## Finding the biaxial strain in its plane that gives ReWSe3S (single layer) a chosen mean nearest-neighbour distance

Here we look for the biaxial strain in its plane at which the mean nearest-neighbour distance of ReWSe3S (single layer) equals 2.4692 Å, within 0.0006 Å, based on WC calculations in SIESTA 5.4.2. Runs are available only at the following settings: -1.5, 0, +1.5 and +3 %.

The search starts at 0 %, which gives 2.4614 Å.

So far the result is too low. It is known that stretching a crystal usually moves its atoms apart, which points the search toward +3 %. That run gives 2.4696 Å.

That is within the tolerance of the target, so the search ends after two runs in total.

By interpolation between the runs, 2.4692 Å exactly corresponds to about +2.85 %.